Setting the volume per atom of CoNi4Si10 (R-3m) by varying the pressure

This part of the report searches for the pressure that gives CoNi4Si10 (R-3m) a volume per atom of 12.61 Å³, within 0.03 Å³, based on calculations with SevenNet-l3i5 in SevenNet 0.13.0. Only the settings 0, 3, 6 and 9 GPa were available for the runs.

At 0 GPa, the first calculation gives 13.22 Å³. Physics gives a clear hint here: pressure lowers the volume per atom. With the value too high, the next setting to try was 6 GPa, and it produced 12.80 Å³.

A straight line through the last two runs reaches the target at about 8.7 GPa, so the next run was made at the nearest available setting, 9 GPa, which gives 12.63 Å³. This meets the target of 12.61 Å³ within the tolerance, which brought the search to an end.